The question here is at which share of O replaced by Cl the lattice parameter c of TiO2 (I4/mmm) reaches 3.7632 Å, within 0.0010 Å. We answer it with calculations using LDA in VASP. Results can be looked up for the settings 0, 4.17, 6.25 and 12.5 %, but not for any intermediate setting.

We start at 6.25 %, which gives 3.7665 Å. This value is too high. With only one run we cannot tell in which direction to move, so we try 12.5 % next and get 3.7830 Å.

A straight line through the last two runs reaches the target at about 5.0 %. The nearest setting available is 4.17 %, which gives 3.7628 Å. Since this is within the tolerance, the search is complete.